Which of these 10 crystals that contain carbon comes to a mean nearest-neighbour distance of 2.3110 Å within 0.0200 Å? Candidates are taken one at a time, with PBE calculations in CP2K.

The mean atomic mass of every candidate is already known and is listed below.

```
candidate  structure  mean atomic mass (u)
ZrVSnC          Pmm2                    68
LuNi2B2C      I4/mmm                    54
Si8GeC7           Pm                    24
Ti2CN            R3m                    30
Hf4Al2CN       P-3m1                    99
Si4C              C2                    25
Nb3CN2          C2/m                    53
YB2C2         P4/mbm                    27
Ti2W2CN         Imm2                    82
V3CN2            R32                    32
```

For crystals that contain carbon, earlier data show a larger mean nearest-neighbour distance mostly accompanying a higher mean atomic mass. That trend informs which candidate comes next. A first run on YB2C2 returns a mean nearest-neighbour distance of 1.7548 Å. Since that is too low, Hf4Al2CN is run next for its higher mean atomic mass (99 u). It gives 2.4241 Å. By a linear estimate the target sits at a mean atomic mass of about 87 u, so the next candidate is Ti2W2CN, with 82 u, the nearest of those left. Result: 2.0477 Å. No match found over three runs. The search rule, taken with the results to date, points to a mean atomic mass between 82 u and 99 u for the crystal we are after. None of the candidates not yet tried lies in that interval. The closest was Hf4Al2CN, at 2.4241 Å.